The uniaxial stress of Sc2TaBiN4 (P-6m2) depends on the strain along [1-100] under uniaxial stress. Using PBE in VASP, we search for the setting that brings it to 8.5 GPa, within 0.9 GPa. Calculations can be carried out only at the following settings: -3, -1.5, +1.5 and +3 %.

The run at -1.5 % serves as a starting point and gives -4.9 GPa. It is known that more stretching needs more tensile stress. With the present value too low, the search therefore continues with +1.5 %, and the result is 4.5 GPa. From the last two runs, a linear estimate gives about +2.8 %. The next run is made at +3 %, the setting closest to it, with the result 8.6 GPa. This agrees with the target of 8.5 GPa within the tolerance, which concludes the search after three runs.